Which of 11 point defects in crystals that contain silicon has a gap between filled and empty levels of 2.290 eV, to within 0.070 eV? I answer it with HISS in the unnamed code, one candidate after another. Earlier calculations give the distance to the site's neighbours for each candidate, listed below.

```
candidate    crystal structure                      defect  mean distance to neighbours (Å)
BeAg2SiS4                  I-4  Sb-doped, cell of 40 atoms                           2.4727
Si3N4                   P6_3/m  Pt-doped, cell of 42 atoms                           1.9724
Y2Si2O7                 P2_1/m  Sb-doped, cell of 44 atoms                           1.9320
Ag2SiTe3                Cmc2_1  Au-doped, cell of 36 atoms                           2.7491
CuAgHgSiSe4                I-4  Zn-doped, cell of 32 atoms                           2.5379
SiC                     P6_3mc                    4.17% Mo                           2.0128
In2Si2O7                  C2/m  Ge-doped, cell of 33 atoms                           2.1032
BaSi2                     Pnma  Mg-doped, cell of 24 atoms                           2.6674
CdSiP2                   I-42d                      10% Zn                           2.4242
TiFe4Si3                P4/mmm  Sn-doped, cell of 32 atoms                           2.4398
HfSiO4                I4_1/amd   W-doped, cell of 48 atoms                           1.8617
```

The choice follows a trend from earlier results for point defects in crystals that contain silicon: a larger distance to the site's neighbours mostly comes with a smaller gap between filled and empty levels.

First comes W-doped HfSiO4. Its gap between filled and empty levels is 3.050 eV.

That is too high, so I take a crystal with a larger distance to the site's neighbours next: Ge-doped In2Si2O7, whose distance to the site's neighbours is 2.1032 Å. It gives 1.814 eV.

A linear estimate places the target at a distance to the site's neighbours near 2.0102 Å. Among the remaining crystals, SiC with 4.17% Mo with 2.0128 Å is closest. It gives 1.542 eV.

The result for SiC with 4.17% Mo moves away from the target, against the rule of thumb, so the distance to the site's neighbours is not all that counts. Since the result lies below the target, I pick Sb-doped Y2Si2O7, whose distance to the site's neighbours is smaller at 1.9320 Å. It gives 2.646 eV.

A straight line through the last two results puts the target at a distance to the site's neighbours of about 1.9581 Å. Of the crystals left, Pt-doped Si3N4 comes nearest (1.9724 Å), and it gives 2.252 eV.

It falls within the tolerance, so this crystal is the one, found after five runs.